Using PBEsol in VASP 6.6.1, we search for the pressure at which CoCu2SnSe4 (Fmm2) has a lattice parameter a of 7.79 Å, to within 0.01 Å. Calculations are available only at 0, 1.5, 3 and 4.5 GPa.

Starting at 0 GPa, we obtain 7.92 Å.

The value so far is too high. Since pressure usually shortens the lattice parameters, the next run used 3 GPa, which gave 7.82 Å.

Drawing a straight line through the last two results gives about 3.9 GPa for the target. At 4.5 GPa, the nearest setting available, the result is 7.78 Å.

The search ends at 4.5 GPa, where the result, 7.78 Å, agrees with 7.79 Å within the tolerance.